Which of 12 crystals of three elements has a density of 10.350 g/cm³, within 0.300 g/cm³? The density is calculated for one candidate at a time, with PBEsol in VASP 6.6.1. Already available for all candidates: the mean atomic mass.

```
candidate  structure  mean atomic mass (u)
V3Al3As8          R3                  59.5
CsCd4P3       P4/mmm                  84.4
LuInCu2      Heusler                 104.2
VAlFe2       Heusler                  47.4
Mg3Al2N4        C2/c                  20.3
Al2BN3        Cmc2_1                  17.8
Li4ZnP2         R-3m                  22.2
Nb4InC3     P6_3/mmc                  65.3
VMnC           I-4m2                  39.3
ZnCd2Pt       P4/mmm                 121.3
B2AsN          P-4m2                  27.6
Na4IF3         Pm-3m                  34.5
```

For crystals of three elements, earlier results link mean atomic mass and density. A higher mean atomic mass mostly means a higher density. The next candidate is chosen on that basis.

The first candidate is Li4ZnP2. Its density comes out as 2.082 g/cm³.

The result is below the target. ZnCd2Pt has a higher mean atomic mass (121.3 u) and is tried next. It gives 11.703 g/cm³.

Drawing a straight line through the last two results gives a mean atomic mass of about 107.4 u. LuInCu2, at 104.2 u, is the nearest candidate left. Its result is 10.300 g/cm³.

This is the crystal that was looked for. The search ends here.